Target band gap among crystals that contain scandium

Which of 13 crystals that contain scandium has a band gap of 2.92 eV, within 0.10 eV? The band gap is calculated with PBEsol in SIESTA, one candidate at a time. Before these calculations, each structure was relaxed with r2SCAN.

Already known for all candidates is the mean atomic mass:

| candidate | structure | mean atomic mass (u) |
|---|---|---|
| Sc3AlN4 | P2/m | 27 |
| K2ScBO4 | F-43m | 25 |
| Y2Sc2AlInSb6 | P2/m | 95 |
| Sc6As2S | C2/m | 50 |
| MgScTaAs | Pmmn | 81 |
| Ba4Y2ScInSe10 | Cm | 93 |
| Sc2AlIn2N5 | C2/m | 42 |
| Sc2AlIn3N6 | P2/m | 45 |
| ScAl2Ga3N6 | P-4m2 | 33 |
| ScIn3C3 | P6_3/mmc | 61 |
| Sc6Ga2O | Fm-3m | 47 |
| Sc4GaN5 | R-3m | 32 |
| ScInO3 | P3m1 | 42 |

In earlier results for crystals that contain scandium, the band gap is mostly smaller where the mean atomic mass is higher. Candidates are chosen accordingly.

The first candidate is ScAl2Ga3N6, with a band gap of 2.38 eV.

This is too low, so a crystal with a lower mean atomic mass comes next: K2ScBO4, with 25 u. It gives 2.89 eV.

With the result inside the tolerance of the target, this crystal is the one sought. The search took two runs.